**Share of S replaced by Se as a control on the lattice parameter b of MgCdS2 (P3m1)**

For MgCdS2 (P3m1), we search for the share of S replaced by Se that yields a lattice parameter b of 4.067 Å within 0.009 Å, running PET-OMAD-S calculations in UPET. Runs are available at 0, 25, 50, 75 and 100 % and at no other settings.

At 50 %, the first calculation yields 4.168 Å. This is too high, and a single run does not show which way to go, so a second run follows at 25 %. It gives 4.123 Å. The last step helps but does not reach the target. Moving on to 0 % yields 4.073 Å. With this result inside the tolerance, the search concludes.